Here there are 11 crystals that contain tin, and the goal is the one whose minimum direct gap comes to 1.370 eV, within 0.020 eV. Each candidate is calculated separately with rev-vdW-DF2, using CP2K 2026.2. Before any of this, the structures had been relaxed with a different method, PBE+D3(BJ).

The table below gives the mean atomic mass, which we already have for each candidate.

| candidate | mean atomic mass (u) |
|---|---|
| PtSnS4 (P2/m) | 74 |
| Pt2SnSe6 (C2/m) | 109 |
| Sn3Se4S2 (P-3m1) | 82 |
| ZrHfSnSe6 (P3m1) | 96 |
| PtSnS4 (C2/m) | 74 |
| ZnCdSn2O4 (P4mm) | 60 |
| ZrHfSnS6 (P3m1) | 65 |
| PtSnSe2S2 (C2/m) | 89 |
| HfSn3SeS7 (P3m1) | 70 |
| ZrHfSn2S8 (Pm) | 64 |
| ZnSnSe2 (R3m) | 86 |

So, going by earlier results for crystals that contain tin, a higher mean atomic mass mostly means a smaller minimum direct gap, and that is how the candidate is chosen.

1. First up is ZrHfSn2S8, which gives 1.120 eV.
2. Since that is too low, ZnCdSn2O4, with a lower mean atomic mass of 60 u, is next. Result: 1.360 eV.

So the search stops here, since this crystal is the one we were after, found after two runs.